Finding the biaxial strain in the (001) plane that gives Mg3AsP (Pmm2) the wanted mean nearest-neighbour distance

The question was at which biaxial strain in the (001) plane the mean nearest-neighbour distance of Mg3AsP (Pmm2) reached 2.6434 Å, within 0.0020 Å. I answered it with calculations using r2SCAN in VASP. Only the settings 0, +1, +2 and +3 % were available for runs, so I could not check anything in between.

Starting at 0 %, I got 2.6061 Å.

With the result too low, I used the fact that stretching a crystal usually moves its atoms apart to pick the side of the next step. +1 % gave 2.6180 Å.

The last two runs, joined by a straight line, pointed to about +3.1 %. The closest setting I could use was +3 %, and it gave 2.6424 Å.

The result was within the tolerance, which ended the search after three runs.